Among 10 crystals that contain nickel, one with a density within 0.200 g/cm³ of 14.410 g/cm³ is sought. Calculations are performed with r2SCAN+rVV10 in VASP for a single candidate at a time.

Known values of the mean atomic mass are listed for each candidate in the table below.

```
candidate          mean atomic mass (u)
InNiAu2 (P4/mmm)                    142
MnFeCo3Ni3 (P4mm)                    58
YbNi2Ge2 (I4/mmm)                    87
NiPS3 (C2/m)                         37
NiAs2 (Pnnm)                         70
Ni3PdSi3Ge (Pm)                      55
NiAg2Sn (Heusler)                    98
NiSb (NiAs type)                     90
NiH2O2 (P-3m1)                       19
Ni2CuSn (F-43m)                      75
```

Among crystals that contain nickel, a higher mean atomic mass has in earlier results mostly gone with a higher density, and the selection is guided accordingly.

The first calculation, for YbNi2Ge2, gives 9.239 g/cm³.

Since the result is too low, the search moves to a higher mean atomic mass. The candidate InNiAu2, whose mean atomic mass is 142 u, gives 14.463 g/cm³.

This result matches the target within the tolerance, so the crystal is the one being looked for. The search required two runs.